**Dependence of the band gap of Ba2MgWO6 (Fm-3m) on strain along [001] under uniaxial stress**

At what strain along [001] under uniaxial stress does Ba2MgWO6 (Fm-3m) have a band gap of 2.762 eV, within 0.007 eV? Calculations with PBEsol in Quantum ESPRESSO 7.5 answer this. Structural relaxation preceded these calculations and was done with PBE. Runs exist for -4.5, -3, -1.5 and 0 % only.

The first run, at 0 %, gives 2.812 eV. Too high a value at the very first setting, which lies at one end of the range, leaves settings on one side only. Of these, -3 % is tried next and gives 2.721 eV. A straight line through the last two runs reaches the target at about -1.6 %. The nearest available setting is -1.5 %, which gives 2.766 eV. The search is complete after three runs, since the result lies within the tolerance.

In the table that follows, each run is given in the order it was carried out.

| strain (%) | band gap (eV) |
|---|---|
| 0 | 2.812 |
| -3 | 2.721 |
| -1.5 | 2.766 |